For V2C (CdI2 type), the lattice parameter a should reach 3.0378 Å, within 0.0070 Å. The share of V replaced by Mo needed is found with r2SCAN in the unnamed code. Calculations are available only at 0, 25, 50, 87.5 and 100 %.

The first result, at 100 %, is 3.0530 Å. At the first setting, which lies at one end of those available, the value is too high. It follows that the next candidate is 50 %. This run gives 2.9764 Å.

Through the last two results, a straight line meets the target at about 90 %, so the next run is at 87.5 %. It gives 3.0355 Å. This is within the tolerance, so the search ends after three runs.